Among 12 crystals that contain zinc, the one with a formation energy of -0.3611 eV/atom, within 0.0800 eV/atom, was sought. The formation energy was calculated for one candidate at a time at the vdW-DF level with SIESTA 5.4.2. Below, the mean nearest-neighbour distance known from earlier calculations is tabulated for each of the candidates.

```
candidate,structure,mean nearest-neighbour distance (Å)
ZnCdSeS,P3m1,2.4966
Mg6ZnCdO8,C2/m,2.1624
ZnHg3Se2S2,P3m1,2.5834
MnZn3,P6_3/mmc,2.7185
TaZnO3,cubic perovskite,2.1726
ZnO,zinc blende,2.0293
ZnSiN2,R3m,1.8084
ZnO,P4_2/mnm,1.9928
Mg2ZnCdO4,R3m,2.2034
MgZn2,cubic Laves,2.7687
LaZnAg,P-6m2,2.9712
ZnO,rock salt,2.1901
```

Candidates were selected with the help of earlier results for crystals that contain zinc, which show that a larger mean nearest-neighbour distance mostly coincides with a higher formation energy.

A value of -2.1622 eV/atom was obtained for the first candidate, Mg2ZnCdO4.

A crystal with a larger mean nearest-neighbour distance was required, since the result was too low. For LaZnAg, with 2.9712 Å, the calculation yielded -0.3643 eV/atom.

With this value, the crystal sought was found, and no further candidates were examined.